Using PBEsol in VASP 6.6.1, we calculate the maximum zone-centre phonon frequency without LO shift of 13 crystals that contain titanium one at a time until one lies within 20.00 cm⁻¹ of 689.14 cm⁻¹.

The following table gives the mean nearest-neighbour distance of the candidates, taken from earlier calculations.

```
candidate   structure  mean nearest-neighbour distance (Å)
Ba3ZrTi2O9      P-3m1                                 2.16
LiHfTiBiO6      F-43m                                 2.11
TiAlAu2       Heusler                                 2.76
SrHfTiPbO6       Pmm2                                 2.06
HfTiSn2O8         P-1                                 2.00
Ti2CuRu        P4/mmm                                 2.63
TiNbRu2        P4/mmm                                 2.65
Hf2TiO6          Immm                                 2.11
SrMgTi2O6       I-42m                                 2.03
Ti2NiMo        P4/mmm                                 2.64
ZrTi2C           Cmmm                                 2.14
ZrTiSi2          Pmmm                                 2.70
HfTi2CN2         Immm                                 2.16
```

Earlier results for crystals that contain titanium show that those with a larger mean nearest-neighbour distance mostly have a lower maximum zone-centre phonon frequency without LO shift. This guides the choice of the next candidate.

The first candidate is HfTiSn2O8. Its maximum zone-centre phonon frequency without LO shift comes out as 763.71 cm⁻¹.

This is too high, so the next candidate has a larger mean nearest-neighbour distance: LiHfTiBiO6, with 2.11 Å. It gives 897.14 cm⁻¹.

The rule of thumb fails for LiHfTiBiO6, whose result moved away from the target. Since the mean nearest-neighbour distance is not the only factor, we keep searching. Since the value is above the target, the next choice is HfTi2CN2, whose mean nearest-neighbour distance is larger at 2.16 Å. The result is 702.86 cm⁻¹.

With this result the target of 689.14 cm⁻¹ is met, and the search among the crystals is complete.